For BPC2 (P222_1), the thickness of a film with (110) faces is varied until the mean nearest-neighbour distance is 1.670 Å within 0.003 Å. All runs use PET-OMat-S in UPET. No settings other than 5.7, 8.6, 11.4 and 14.3 Å are available for runs.

A first run at 11.4 Å yields 1.660 Å. The result lies below the target, and a single run gives no direction. The run at 5.7 Å gives 1.609 Å.

The result moved away from the target, so 14.3 Å, on the other side, is next: 1.669 Å. This is within the tolerance. The search is complete after three runs.

All runs described above are listed below in the order in which they were made.

```
thickness (Å)  mean nearest-neighbour distance (Å)
11.4                                         1.660
5.7                                          1.609
14.3                                         1.669
```